Here are 11 crystals with the zinc-blende structure. We want one whose lattice parameter a comes to 5.3006 Å, within 0.1000 Å. Candidates are calculated one after another with PBEsol in VASP 6.6.1.

Each candidate comes with a known mean atomic mass:

| candidate | mean atomic mass (u) |
|---|---|
| TiO | 31.93 |
| KI | 83.00 |
| NaF | 20.99 |
| MnSi | 41.51 |
| IrBi | 200.60 |
| InSb | 118.29 |
| BBi | 109.89 |
| TiH | 24.44 |
| GaIn | 92.27 |
| BeS | 20.54 |
| PbTe | 167.40 |

In earlier results for crystals with the zinc-blende structure, those with a higher mean atomic mass mostly had a larger lattice parameter a. This rule shapes which candidate comes next.

We start with InSb. The calculation gives 6.5244 Å.

That is too high, so the next candidate should have a lower mean atomic mass. The choice is MnSi, whose mean atomic mass is 41.51 u. It gives 5.3247 Å.

It lies within the tolerance, so this is the crystal that was sought. The search took two runs.